### The share of W replaced by Mo at which TaW3Se8 (Pmm2) reaches a target formation energy

We determine the share of W replaced by Mo at which TaW3Se8 (Pmm2) has a formation energy of -0.6450 eV/atom. The tolerance is 0.0050 eV/atom. Calculations use rev-vdW-DF2 as implemented in VASP. Calculations are available only at 0, 33.3, 66.7 and 100 %.

Our first run uses 100 % and returns -0.7074 eV/atom. The opening run, at an extreme setting, returns too low a value. This leaves settings on one side only. With 33.3 %, the result is -0.6420 eV/atom. This is within the tolerance, so no further run is needed. An interpolation between the runs places exactly -0.6450 eV/atom near 36.4 %.